Dependence of the density of BeGeTeC (I2_12_12_1) on biaxial strain in the (010) plane

For BeGeTeC (I2_12_12_1), the biaxial strain in the (010) plane yielding a density of 5.57 g/cm³ to within 0.01 g/cm³ is sought. PET-MAD-S 1.6 calculations with UPET are used for this purpose. Only the settings -1.5, 0, +1.5 and +3 % were accessible to the calculations.

At 0 %, a value of 5.48 g/cm³ is obtained. The current value was too low. Given that stretching a crystal usually lowers its density, a run at -1.5 % was carried out, and 5.57 g/cm³ was found. With this value, the target of 5.57 g/cm³ is reached within the tolerance after two runs, and the search was stopped.